Matching a target minimum optical phonon frequency of K2CaC2O6 (R-3m) through adjustment of the strain along [1-100] under uniaxial stress

This section seeks the strain along [1-100] under uniaxial stress for which K2CaC2O6 (R-3m) attains a minimum optical phonon frequency of 48 cm⁻¹, allowing a deviation of 1 cm⁻¹. The minimum optical phonon frequency is calculated with PBEsol using VASP 6.6.1. Runs were possible at 0, +1.5, +3 and +4.5 % only, and the discussion below is confined to these settings.

The search begins at 0 %, where the result is 66 cm⁻¹. With the initial run placed at the end of the range and its result lying above the target, every remaining candidate setting lies on a single side. Of these, +1.5 % is taken next, and it gives 58 cm⁻¹. From the last two runs, a linear estimate gives about +3.4 %. Of the available settings, +3 % lies closest, and it yields 48 cm⁻¹. This is sufficiently close to the target value of 48 cm⁻¹, and the search ends here.